# Screening crystals of space group P6/mmm that contain tungsten by density

Which of 16 crystals of space group P6/mmm that contain tungsten had a density of 2.3 g/cm³, within 0.4 g/cm³? We calculated one candidate after another with PBE in the unnamed code.

The known mean atomic mass of all candidates is given below.

| candidate | mean atomic mass (u) |
|---|---|
| W2S | 133 |
| Cu4W | 88 |
| HfW | 181 |
| WTe3Cl2 | 106 |
| CdW2 | 160 |
| Cs2W3Sn | 156 |
| TiWSi3 | 63 |
| W3Si2 | 122 |
| Hf2W | 180 |
| W2Br2F | 109 |
| TaWSi4 | 80 |
| Al6W | 49 |
| W2Cl3 | 95 |
| HfWS4 | 82 |
| WS2F | 67 |
| W2B5 | 60 |

The choice was guided by earlier results for crystals of space group P6/mmm that contain tungsten: a higher mean atomic mass mostly went with a higher density. The density of Hf2W, the first candidate, was 15.4 g/cm³. Since the result was too high, we chose Al6W, with a lower mean atomic mass of 49 u. It gave 2.4 g/cm³. The target of 2.3 g/cm³ was met by Al6W, which gave 2.4 g/cm³.